**Locating the share of Ni replaced by Pt at which CoNi3 (Cu3Au type) attains a target density**

For CoNi3 (Cu3Au type), we seek the share of Ni replaced by Pt that yields a density of 9.7 g/cm³ to within 0.5 g/cm³, by means of PBEsol calculations in the unnamed plane-wave code. The settings considered here are limited to 0, 16.7, 66.7, 83.3 and 100 %.

Starting at 66.7 %, we obtain 16.3 g/cm³. With the result too high and only one point available, the trend cannot be inferred, so we also calculate at 0 %, obtaining 9.4 g/cm³.

The target is reproduced within the tolerance, and the search terminates at this point. Interpolating between the calculated points, the target of 9.7 g/cm³ itself would be attained at about 2.9 %.